The search determines the pressure at which the lattice parameter a of ReMoSe4 (P-6m2) reaches 3.214 Å to within 0.003 Å, using PBE+D3(BJ) calculations in GPAW. Results are available solely for 0, 1.5, 3 and 4.5 GPa.

A first calculation at 1.5 GPa yields 3.232 Å.
It is known that pressure usually shortens the lattice parameters. As the value obtained so far is too high, 3 GPa is chosen next and yields 3.214 Å.
This meets the target within the tolerance and concludes the search.